### NaCl (rock salt): which share of Cl replaced by Br gave the electronic permittivity we were after

The question was at which share of Cl replaced by Br the electronic permittivity of NaCl (rock salt) would reach 2.613, within 0.020, and we answered it with PBE calculations in VASP. Only the settings 0, 25, 50, 75 and 100 % are admissible for the calculations.

The first run, at 100 %, gave 2.835.

That first run, at the outermost setting, gave a value that was too high. Nothing lay past it, so we went the other way to 75 %, and the result was 2.744.

Joining the last two results with a straight line pointed to about 39 % for the target. The run at 50 %, the nearest available setting, gave 2.655.

That step went the right way but not far enough, so we went further, to 0 %. It gave 2.485.

We had the target bracketed by 0 % and 50 %, so we picked 25 % from the range between them and got 2.569.

We had bracketed 2.613 between the neighbouring settings 25 % and 50 %, but both results missed it by more than the tolerance. 50 % was the closer, with 2.655. If we drew a straight line between the two, it met the target at around 38 %.

The table below lists every run described above, in the order they were made.

```
share replaced (%)	electronic relative permittivity
100	2.835
75	2.744
50	2.655
0	2.485
25	2.569
```